**Searching crystals that contain sulfur for a given band gap**

This section looks for one among 15 crystals that contain sulfur with a band gap of 3.486 eV, within 0.100 eV. Candidates are calculated one at a time with HSE06 in VASP. The geometry of each crystal was relaxed beforehand, using r2SCAN.

The mean atomic mass is already known for all candidates. It is given in the table below.

| candidate | structure | mean atomic mass (u) |
|---|---|---|
| La3Lu4ScS12 | Pm | 77.3 |
| GaCd2AgSe2S2 | Fmm2 | 78.1 |
| Pb4Se3S | R-3m | 137.2 |
| Ag2HgSnSe2S2 | C2 | 94.6 |
| Pb4TeSe2S | P4/mmm | 143.3 |
| LuScS3 | Pnma | 63.2 |
| Ga2TeS2 | I4_1md | 66.2 |
| Pb8TeSe6S | P2/m | 143.2 |
| Pb8Te4Se3S | I4/mmm | 152.3 |
| HfS2 | P2_1/c | 80.9 |
| Sr2CaS3 | P-3m1 | 51.9 |
| Sn3TeSeS | P3m1 | 99.1 |
| MgZn2CdSeS3 | Cm | 55.3 |
| Ge3SnS8 | C2 | 49.4 |
| In4TeS3 | P2_1 | 85.4 |

Earlier results for crystals that contain sulfur show that those with a higher mean atomic mass mostly have a smaller band gap. This guides the choice. The search starts with Pb8TeSe6S. It gives 0.762 eV. This falls short of the target. The next crystal, LuScS3, has a lower mean atomic mass of 63.2 u. Its result is 2.691 eV. The value is too low. So the search moves to a lower mean atomic mass. The next candidate is Sr2CaS3 (51.9 u), which gives 3.425 eV. The value is close enough to 3.486 eV. This crystal is therefore the answer.